Among 14 films with (11-20) faces, a crystal with an ionisation energy of 6.90 eV, within 0.10 eV, is sought. Candidates are calculated one after the other with HSE06@PBE in GPAW. Prior to these calculations, all structures were relaxed with PBE. Values of band gap from earlier calculations are given below for each candidate.

| candidate | crystal structure | film | band gap (eV) |
|---|---|---|---|
| CsNaCl2(11-20) | R-3m | 4.4 Å | 5.74 |
| Ga2O3(11-20) | R-3 | 5.1 Å | 3.66 |
| Ge2SnTeSe2(11-20) | P3m1 | 6.2 Å | 1.00 |
| SrHfCO(11-20) | R3m | 6.9 Å | 1.50 |
| K2Pb2SbP(11-20) | P3m1 | 6.7 Å | 0.78 |
| AlGa2As3(11-20) | P3m1 | 4.1 Å | 2.39 |
| BaSr2CaO4(11-20) | – | 8 Å, Ca at the surface | 3.27 |
| Al2AsP(11-20) | P3m1 | 4.0 Å | 2.86 |
| ZnSe(11-20) | wurtzite | 4.0 Å | 3.65 |
| ZnTe(11-20) | wurtzite | 6.5 Å | 2.77 |
| ZnCdTeSe(11-20) | P3m1 | 4.4 Å | 3.11 |
| Li4IN(11-20) | R-3m | 5.8 Å | 2.69 |
| RbClO3(11-20) | R3m | 9.1 Å | 6.54 |
| CdTe(11-20) | wurtzite | 9.3 Å | 2.21 |

Earlier results for films with (11-20) faces show that those with a larger band gap mostly have a higher ionisation energy. This trend is used to guide the choice of candidates.

A first calculation was made for RbClO3(11-20), giving 7.40 eV.

Since the result was too high, CsNaCl2(11-20) was chosen next for its smaller band gap of 5.74 eV. A value of 6.93 eV was obtained.

Since this crystal meets the target, it is taken as the result of the search, which required two runs.